### Selection of a crystal with a given formation energy from crystals of space group I4/mcm

Among 8 crystals of space group I4/mcm, one with a formation energy of −0.6011 eV/atom ± 0.0300 eV/atom is to be found. PBE+D3(BJ) calculations in CP2K are made for one candidate at a time.

For reference, volume per atom is listed below for all candidates, taken from calculations made earlier.

| candidate | volume per atom (Å³) |
|---|---|
| Ba5Ge3H | 33.70 |
| Mg5Ge3H | 17.90 |
| KAlTe2 | 31.06 |
| KInTe2 | 33.48 |
| Cd5Ge3H | 19.82 |
| Sr5Ge3H | 28.82 |
| RbPb2I5 | 38.92 |
| Ca5Ge3H | 23.80 |

For crystals of space group I4/mcm, earlier results indicate that the formation energy is mostly lower when the volume per atom is larger. This trend was applied when selecting candidates.

1. The search is started with KInTe2. Its formation energy is found to be −0.7283 eV/atom.
2. Since the value is too low, a smaller volume per atom is looked for. KAlTe2 (31.06 Å³) is chosen and gives −0.8071 eV/atom.
3. With KAlTe2, the result moved away from the target instead of toward it. The volume per atom is evidently not all that counts, and further candidates are tried. With the result below the target, Sr5Ge3H is calculated next, as its volume per atom of 28.82 Å³ is smaller. This yields −0.6075 eV/atom.

The search is complete at this point. The crystal sought is this one, found after three runs.